## Which of the crystals with the zinc-blende structure has the wanted elastic constant C12

Which of 10 crystals with the zinc-blende structure has an elastic constant C12 of 48.7 GPa, within 6.0 GPa? The elastic constant C12 is calculated for one candidate at a time with PET-OMat-S in UPET. The candidates and their volumes per atom, as found in earlier calculations, are these:

| candidate | volume per atom (Å³) |
|---|---|
| MgO | 12.3 |
| AlSb | 30.2 |
| AlAs | 23.6 |
| CuCl | 19.7 |
| SnPb | 40.2 |
| NbC | 14.4 |
| InAs | 29.7 |
| InBi | 40.4 |
| GaN | 11.8 |
| TaC | 14.1 |

Previous work on crystals with the zinc-blende structure shows that their volumes per atom and elastic constants C12 mostly move in opposite directions, which guides the selection.

1. Starting with NbC, we obtain an elastic constant C12 of 166.8 GPa.
2. To lower the result, we choose SnPb, whose volume per atom of 40.2 Å³ is larger. The calculation gives 26.4 GPa.
3. Too low. The next candidate should have a smaller volume per atom, so we take InAs (29.7 Å³). Its result is 37.4 GPa.
4. A straight line through the last two results puts the target at a volume per atom of about 18.9 Å³. Of the remaining candidates, CuCl comes nearest, with 19.7 Å³, and it gives 48.3 GPa.

Its value matches the target of 48.7 GPa within the tolerance, so this is the crystal the search looked for.